The question is: what biaxial strain in the (0001) plane brings the mean nearest-neighbour distance of CdHgTeS (P3m1) to 2.667 Å, to within 0.001 Å? The calculations use PW91 in SIESTA. Only the following settings can be used in a run: -2, -1, 0, +1 and +2 %.

We start at 0 %. The result is 2.652 Å. The next run uses +1 % and gives 2.659 Å. This choice follows from two facts: the value so far is too low, and stretching a crystal usually moves its atoms apart. A linear estimate from the last two runs puts the target near +2.1 %. We use the closest available setting, +2 %. It gives 2.667 Å. The value is close enough to the target of 2.667 Å, so no further run is needed.